The question here is which biaxial strain in the (0001) plane gives Al3Ga5Se8 (P3m1) an in-plane stress of 2.191 GPa, within 0.200 GPa, and we settled it with PET-OMat-S+D3(BJ) calculations in UPET. The available runs are restricted to -2, -1, +1 and +2 %, and intermediate settings were not computed.

The search began at -2 %, where the value is -2.561 GPa. The value so far is too low, and since more stretching needs more tensile stress, the next run moved to +1 %, which gave 1.084 GPa. From a straight line through the two latest points, the target should lie at about +1.9 %. The closest setting, +2 %, gives 2.083 GPa. This lies within the tolerance around the target of 2.191 GPa, so the search ends after three runs.